At which biaxial strain in the (100) plane does the volume per atom of TaWN2 (Pmm2) reach 10.903 Å³, within 0.040 Å³? This section answers the question with PET-OMat-S calculations in UPET. Calculations are available at -3, -1.5, 0, +1.5 and +3 % and at no other settings.

The first run, at 0 %, gives 10.684 Å³.

At this point the value is too low. It is known that stretching a crystal usually gives it more volume, so the search moves to +3 %. The result there is 11.144 Å³.

A linear estimate from the last two runs puts the target near +1.4 %. The nearest setting we can use is +1.5 %. It gives 10.907 Å³.

That is close enough to 10.903 Å³, and no further runs are needed.